## The minimum direct gap of crystals of space group P2_1/c: a screening study

HSE06 calculations in VASP, done one candidate at a time, are used to find which of 15 crystals of space group P2_1/c has a minimum direct gap within 0.30 eV of 7.42 eV. All calculations start from structures previously relaxed with r2SCAN. For all candidates, the mean atomic mass is known in advance:

```
candidate  mean atomic mass (u)
HfO2                      70.16
NaSb                      72.38
LiBO2                     12.44
HfSe2                    112.14
RuP4                      44.99
YTaO4                     55.64
CoAs2                     69.59
Ba2Bi2O5                  85.85
TiO2                      26.62
RhSb2                    115.48
IrP2                      84.72
AuP2                      86.31
Sb2O5                     46.22
TiGeO4                    30.75
Na3InF6                   29.78
```

Earlier results for crystals of space group P2_1/c show that those with a higher mean atomic mass mostly have a smaller minimum direct gap, and we use this to guide the choice.

The first candidate is HfO2, and its minimum direct gap comes out as 5.70 eV. Since the result is below the target, the next candidate should have a lower mean atomic mass. We choose RuP4 (44.99 u), which gives 1.67 eV. RuP4 does not follow the rule of thumb, since its result lies further from the target. So the mean atomic mass is not all that counts, and the search continues. Because the last result is too low, the next choice is LiBO2, a crystal with a lower mean atomic mass (12.44 u). It gives 7.56 eV. This crystal therefore meets the target of 7.42 eV, and the search is complete.